This section describes a search for the strain along [010] under uniaxial stress that brings the density of Si2GeSnO8 (Pmmm) to 5.400 g/cm³, within a tolerance of 0.004 g/cm³. All runs used rigid-ion Morse in LAMMPS. The setting can take only the values 0, +0.8, +1.6 and +2.4 %, and no other values were available for the calculations.

The first run, at 0 %, gives 5.458 g/cm³. At this point the value is too high. It is known that stretching a crystal usually lowers its density. Following this, we chose +1.6 %, which gives 5.400 g/cm³. The value at +1.6 %, 5.400 g/cm³, is within the tolerance of the target, so the search stops here after two runs.